We look for a transverse speed of sound of 2.955 km/s, within 0.040 km/s, among 10 crystals of space group Pmm2 that contain palladium. Each candidate gets its own MACE-MPA-0 calculation in MACE 0.3.16.

The table lists the mean nearest-neighbour distance of each candidate from earlier calculations.

| candidate | mean nearest-neighbour distance (Å) |
|---|---|
| Ti2PdPt | 2.74 |
| MnFe2Ni6Pd3 | 2.55 |
| CoNiPd2 | 2.56 |
| Co6NiPd | 2.47 |
| Pd2SiGe | 2.53 |
| Ag5PdSn2 | 2.89 |
| MnCoNiPd | 2.52 |
| Mn2FePd4Pt | 2.69 |
| Co2Ni6Pd3Pt | 2.55 |
| MnFe2Ni7Pd2 | 2.54 |

The choice is guided by earlier results. For crystals of space group Pmm2 that contain palladium, a larger mean nearest-neighbour distance mostly means a lower transverse speed of sound.

The first candidate is Ti2PdPt. Its transverse speed of sound comes out at 1.941 km/s.

Since the result is too low, the next choice is Pd2SiGe, with a smaller mean nearest-neighbour distance of 2.53 Å. The calculation gives 2.184 km/s.

Below target. We move to a smaller mean nearest-neighbour distance and calculate Co6NiPd, at 2.47 Å. This gives 3.059 km/s.

By a linear estimate, the target corresponds to a mean nearest-neighbour distance of about 2.48 Å. Among those left, MnCoNiPd (2.52 Å) is closest. The calculation gives 2.878 km/s.

The search ends without a match. The results so far and the search rule place the wanted mean nearest-neighbour distance between 2.47 Å and 2.52 Å. None of the untried candidates falls in that range. The closest result was 2.878 km/s, for MnCoNiPd.